We sought, among 11 sheets that contain gallium, a crystal with a minimum direct gap of 1.2 eV to within 0.1 eV. Candidates were calculated one after another with PBEsol using GPAW 26.7.0. Values of the mean nearest-neighbour distance from earlier calculations are collected for all candidates in the following table.

| candidate | mean nearest-neighbour distance (Å) |
|---|---|
| GaN | 1.87 |
| GaIn2Bi3Te3Se6 | 2.81 |
| Al3GaIn2S9 | 2.36 |
| Ga2BiSb3Te9 | 2.90 |
| GaTlSe2 | 2.57 |
| Ga3Tl3Se4S2 | 2.46 |
| GaIn2As3Te3Se6 | 2.68 |
| GaIn5S6 | 2.46 |
| GaIn2Sb3S9 | 2.57 |
| GaIn2Sb3Te3Se6 | 2.77 |
| AlGaTl2Te2Se2 | 2.55 |

For sheets that contain gallium, earlier results indicate that the minimum direct gap is mostly smaller where the mean nearest-neighbour distance is larger. The search made use of this relation.

The search started with GaIn2Sb3Te3Se6, whose minimum direct gap comes out as 0.7 eV. Since the result is too low, AlGaTl2Te2Se2, whose mean nearest-neighbour distance is smaller at 2.55 Å, was calculated next, giving 0.8 eV. With the value below the target, the search moved to Al3GaIn2S9, a crystal with a smaller mean nearest-neighbour distance (2.36 Å), which gives 1.6 eV. To lower the result, we selected a crystal with a larger mean nearest-neighbour distance: Ga3Tl3Se4S2, at 2.46 Å. Its calculation yields 1.2 eV. The search concludes with Ga3Tl3Se4S2, whose value of 1.2 eV meets the target after four runs.